### Ionisation energy across films that contain oxygen: finding a match to the target

Out of 13 films that contain oxygen, which one has an ionisation energy of 8.202 eV within 0.100 eV? Candidates are calculated one at a time with HSE06 in the unnamed code to answer this.

The table below lists the band gap for each candidate, taken from earlier calculations.

| candidate | crystal structure | film | band gap (eV) |
|---|---|---|---|
| ScHfTaO6(100) | P4_2nm | 9.6 Å | 5.34 |
| AlWO4(110) | C2/m | 14.5 Å | 2.00 |
| HfO2(100) | P2_1/c | 10.0 Å | 5.25 |
| Mg4VO5(001) | I4/m | 4.2 Å | 1.46 |
| CuWO4(010) | P2/c | 5.5 Å | 2.76 |
| ZnSiO3(11-20) | R-3 | 7.1 Å | 4.70 |
| Ba2Sn3O8(110) | C2/m | 11.4 Å | 3.60 |
| Sr3Al2O6(101) | I4/mmm | 7.4 Å | 3.77 |
| TeO2(100) | P4_12_12 | 7.3 Å | 4.25 |
| Sr2SnO4(110) | Cmce | 10.4 Å | 3.79 |
| SrNiO3(10-10) | P6_3mc | 4.6 Å | 3.26 |
| Y2ZnNiO6(11-20) | R-3 | 10.9 Å | 2.11 |
| CaSnO3(10-11) | R-3 | 4.5 Å | 3.87 |

Among films that contain oxygen, earlier results indicate that a larger band gap usually goes with a higher ionisation energy. That trend is used to guide the search. Starting with CaSnO3(10-11), the calculation gives 5.500 eV. That is too low, so the next candidate should have a band gap that is larger: ScHfTaO6(100), with 5.34 eV. It gives 8.847 eV. Drawing a straight line through the two most recent results suggests a band gap near 5.06 eV, so the next candidate is HfO2(100), with 5.25 eV, which yields 8.262 eV. This crystal fits the requirement, so no further candidates need to be checked.